**Selecting crystals that contain vanadium by their formation energy: a worked example**

Which of 12 crystals that contain vanadium has a formation energy of 0.580 eV/atom, within 0.080 eV/atom? The formation energy is calculated for one candidate at a time with PBEsol in GPAW 26.7.0.

Before choosing, we collect what is already known. Earlier calculations provide the volume per atom for each candidate:

| candidate | volume per atom (Å³) |
|---|---|
| VFeBi (half-Heusler) | 16.813 |
| NbV2B6 (R-3m) | 8.238 |
| Hf2VNiSi4 (Pm) | 15.086 |
| V13Co3 (P4/mmm) | 12.325 |
| NbVCN (P-6m2) | 11.388 |
| VGe2Sn (P-4m2) | 25.321 |
| VAu4 (I4/m) | 16.550 |
| TaVMoP3 (P-6) | 14.243 |
| BiVO4 (I4_1/a) | 12.575 |
| HfVSiC (R3m) | 13.365 |
| Ti2V2SiGe3 (Fmm2) | 14.587 |
| MgV2O6 (C2/m) | 13.182 |

Earlier results for crystals that contain vanadium show that those with a larger volume per atom mostly have a higher formation energy. This rule guides the choice of the next candidate.

Starting with HfVSiC, we obtain −0.530 eV/atom. This is too low, so the next candidate should have a larger volume per atom. We take VFeBi, whose volume per atom is 16.813 Å³. It gives 0.129 eV/atom. To raise the result, we choose a larger volume per atom. The candidate VGe2Sn (25.321 Å³) gives 0.559 eV/atom. This matches the target of 0.580 eV/atom within the tolerance, so this crystal is the one we are looking for.